# Which of the crystals of space group R3m that contain selenium has the shear modulus we are after?

Which of 12 crystals of space group R3m that contain selenium has a shear modulus of 17.5 GPa, within 0.5 GPa? To find out, we calculate the shear modulus with SevenNet-l3i5 in SevenNet, one candidate at a time.

We can start from earlier results, which give the following values of formation energy for the candidates.

| candidate | formation energy (eV/atom) |
|---|---|
| NbCu3Se3S | −0.546 |
| Zn4CdTe4Se | −0.498 |
| Mo4SeS7 | −0.636 |
| Zn2Hg3Se2S3 | −0.376 |
| MgPbSeS | −0.892 |
| MgCd3Se3S | −0.781 |
| Cd5Se4S | −0.630 |
| Zr4SeS7 | −1.488 |
| InCdSbSe | −0.377 |
| Mg3Zn2Se2S3 | −1.129 |
| Tl3BiSe3 | −0.365 |
| MgPbTeSe | −0.717 |

The choice is guided by a pattern seen earlier in crystals of space group R3m that contain selenium. Those whose formation energy is higher mostly have a lower shear modulus.

Zn2Hg3Se2S3 goes first, and its shear modulus comes out at 16.0 GPa.

The result is below the target, so we turn to a crystal with a lower formation energy, namely Zn4CdTe4Se (−0.498 eV/atom), which gives 17.5 GPa.

This crystal fits the target of 17.5 GPa, and the search ends here.